# Screening sheets that contain selenium for a given ionisation energy

Which of 11 sheets that contain selenium has an ionisation energy of 4.979 eV, within 0.030 eV? The ionisation energy is calculated for one candidate at a time, with MS2 in GPAW 26.7.0. All structures were first relaxed with PBE+D3(BJ). The values were then calculated on these structures.

The table lists the candidates with their band gap. The values come from earlier calculations.

| candidate | form | band gap (eV) |
|---|---|---|
| GaSe | single layer | 2.484 |
| GeSnSe4 | single layer | 0.406 |
| HfSeS | 4 layers | 0.624 |
| Ga3Te2Se | single layer | 1.708 |
| Al2SeS | 3 layers | 1.867 |
| ScBi2SbTe4Se2 | 2 layers | 0.786 |
| InSe | 2 layers | 1.373 |
| ZrSe2 | 2 layers | 0.536 |
| Bi2Te2Se | 2 layers | 0.528 |
| HfSe2 | 2 layers | 0.582 |
| PtSe2 | 2 layers | 0.368 |

For sheets that contain selenium, earlier results link a larger band gap with a higher ionisation energy in most cases. The choice of the next candidate followed this rule.

The search begins with ScBi2SbTe4Se2, which gives 5.293 eV. The result is too high. The next crystal, PtSe2, has a smaller band gap of 0.368 eV. It yields 4.976 eV. The crystal meets the condition. The search took two runs.